**Selection from crystals of three elements on the basis of effective hole mass**

Which of 10 crystals of three elements has an effective hole mass of 0.45 mₑ, within 0.02 mₑ? Candidates are calculated one by one, using PBE in GPAW. The geometries used here are those obtained from an earlier relaxation with r2SCAN. Earlier calculations give the following values of band gap for the candidates.

| candidate | structure | band gap (eV) |
|---|---|---|
| Cd6SeS5 | P3m1 | 0.80 |
| CsCu2I3 | Cmcm | 2.14 |
| Cd4H5F3 | P-43m | 0.82 |
| MgPbSe2 | P6_3mc | 1.28 |
| In7As2P5 | C2 | 0.31 |
| Ga2HgS4 | Ama2 | 0.66 |
| SnSeS | Cc | 1.59 |
| NaTlCl3 | Fm-3m | 0.84 |
| CsTlCl3 | Fm-3m | 1.00 |
| Mg3TeSe2 | P6_3mc | 1.64 |

Earlier results for crystals of three elements show that those with a larger band gap mostly have a larger effective hole mass. This guides the choice of candidates.

MgPbSe2 was calculated first and gives 0.56 mₑ. Being too high, this points towards a smaller band gap. The candidate CsTlCl3, with a band gap of 1.00 eV, gives 0.60 mₑ. CsTlCl3 departs from the rule of thumb, its result lying further from the target, so the band gap alone is an imperfect guide. Since the value is too high, the search moves to a smaller band gap and takes Cd4H5F3 (0.82 eV), which yields 0.45 mₑ. That matches the target of 0.45 mₑ, so this is the crystal being looked for.